This section searches for the biaxial strain in the (10-10) plane that gives ThLaRu6B4 (P6/mmm) a mean nearest-neighbour distance of 2.324 Å, within 0.002 Å, using MACE-MPA-0 in MACE 0.3.16. Only the settings -3, -2, -1 and 0 % can be used for runs.

We start at 0 % and obtain 2.365 Å.

The current value is too high. Since stretching a crystal usually moves its atoms apart, the next setting has to lie on the side that corrects this, which is -1 %. It gives 2.350 Å.

The linear estimate from the last two runs is about -2.7 %, so the next run is at -3 %, the nearest available setting. It gives 2.323 Å.

This meets the target within the tolerance, and the search is complete after three runs.

All runs described so far are summarized below, listed in the order they were performed.

```
strain (%)  mean nearest-neighbour distance (Å)
0                                         2.365
-1                                        2.350
-3                                        2.323
```